The aim is a band gap of 1.29 eV (within 0.20 eV) among 9 crystals that contain aluminium. WC calculations in SIESTA 5.4.2 treat one candidate at a time.

For each candidate, the formation energy from earlier calculations is shown below.

```
candidate,structure,formation energy (eV/atom)
Al2GaAsP2,Imm2,-0.4973
La2ScAlO6,C2/m,-3.6054
Al4GaAsP4,R3m,-0.5271
Al3FeNi3Cu,P4mm,-0.4152
AlGa2InAs2N2,P3m1,-0.1379
LaLuAl2O6,Imm2,-3.4482
Sc4AlGa3N8,Cm,-1.4556
Al2SiGeO7,Cm,-2.6960
AlGa6As3P4,R3m,-0.3886
```

Within crystals that contain aluminium, previous results link a higher formation energy mostly to a smaller band gap. The next candidate is chosen with this in mind.

For AlGa6As3P4, the first candidate, the calculated band gap is 0.96 eV.

Since the value is too low, Al4GaAsP4 is tried next, having a lower formation energy of -0.5271 eV/atom. It yields 1.29 eV.

With this, the crystal sought is found after two runs.